# Finding the biaxial strain in the (0001) plane that gives GaP (wurtzite) a wanted minimum direct gap

For GaP (wurtzite), we look for the biaxial strain in the (0001) plane that brings the minimum direct gap to 1.282 eV, within 0.030 eV. Each setting is calculated with G0W0@PBE, using ABINIT. These values rest on structures relaxed earlier with PBE. Possible runs are restricted to the settings 0, +1, +2 and +3 %.

Run 1 is at +2 %. It gives 1.520 eV.

Too high. One run alone does not tell which way to move, so a second run follows at +1 %, giving 1.721 eV.

A straight line through the last two runs reaches the target at about +3.2 %. The nearest available setting is +3 %, which gives 1.282 eV.

That is close enough to the target 1.282 eV, and the search ends after three runs.